Finding the pressure that gives MgSiO3 (R-3) a chosen minimum direct gap

For MgSiO3 (R-3), we search for the pressure that gives a minimum direct gap of 6.476 eV within 0.030 eV. The calculations use PBE in Quantum ESPRESSO. Calculations are possible at 0, 3, 6, 9 and 12 GPa and at no intermediate or further settings.

We start at 0 GPa and obtain 5.962 eV. A first result below the target at the outermost setting leaves only one direction open. The search therefore turns to 6 GPa and finds 6.307 eV. Drawing a straight line through the last two results, we expect the target at about 8.9 GPa. The nearest setting, 9 GPa, yields 6.464 eV. This lies within the tolerance of the target, so the search ends.